Tuning the bulk modulus of NaI (rock salt) by share of I replaced by F

The aim is to find the share of I replaced by F at which the bulk modulus of NaI (rock salt) reaches 49.3 GPa, within 2.0 GPa. Calculations with PBEsol in VASP 6.6.1 answer this. Runs were possible only at the settings 0, 25, 50, 75 and 100 %.

The first run, at 0 %, gives 17.0 GPa. Since the first setting lies at one end of the range, a result that is too low leaves only one side open. The search moves to 50 %. This run gives 21.2 GPa. Moving further in the same direction, we run at 75 %. It returns 27.2 GPa. The last step went the right way but not far enough. The next run is at 100 %, further on. It gives 50.0 GPa. This value meets the target of 49.3 GPa within the tolerance. The search is complete.

All runs are collected in the following table. They appear in the order in which they were carried out.

```
share replaced (%)  bulk modulus (GPa)
0                                 17.0
50                                21.2
75                                27.2
100                               50.0
```